The task is to find which of 12 crystals of four elements has a minimum direct gap of 1.38 eV, within 0.10 eV. The minimum direct gap is calculated for one candidate at a time, with PBE in GPAW. The crystal structures had been relaxed beforehand with a different method, LDA. The mean atomic mass is already known for every candidate and is listed below:

| candidate | mean atomic mass (u) |
|---|---|
| Al2GaInS6 (Cm) | 43.09 |
| Bi5SbTe5Se4 (Cm) | 141.37 |
| Ca4SiIBr3 (P-43m) | 61.67 |
| Lu2ScGaO6 (P-6m2) | 56.06 |
| ScGa2PO7 (Cm) | 29.76 |
| Zn3BeCd4Se8 (Pm) | 80.41 |
| CaCdSn2O4 (Pm) | 56.74 |
| Zn3BeCd4O8 (Pm) | 48.92 |
| Zn3BeCd4Te8 (Pm) | 104.72 |
| KLaHf2O6 (Pmm2) | 63.10 |
| GaIn3SbP3 (R3m) | 78.61 |
| Zn3BeCd4S8 (Pm) | 56.95 |

Among crystals of four elements, a higher mean atomic mass has mostly gone together with a smaller minimum direct gap in earlier results. This trend, which we apply only within crystals of four elements, guides our choice.

For the first candidate, GaIn3SbP3, the calculation gives 0.21 eV. Since the result is below the target, we turn to a crystal with a lower mean atomic mass, namely CaCdSn2O4 (56.74 u). It gives 1.43 eV. This is the crystal we were looking for, so the search ends here after two runs.